We want the share of K replaced by Na at which KNbS3 (R3m) has a lattice parameter a of 6.8486 Å, to within 0.0040 Å. The runs use PBE in Quantum ESPRESSO. The available settings are 0, 33.3, 66.7 and 100 %. There are no runs at any other setting.

We start at 33.3 %. That gives 6.9067 Å. 66.7 % next, since the result is too high and a single run shows no direction. It gives 6.8787 Å. Same direction, one step further: 100 %, with 6.8474 Å. That meets the target of 6.8486 Å within the tolerance, which ends the search.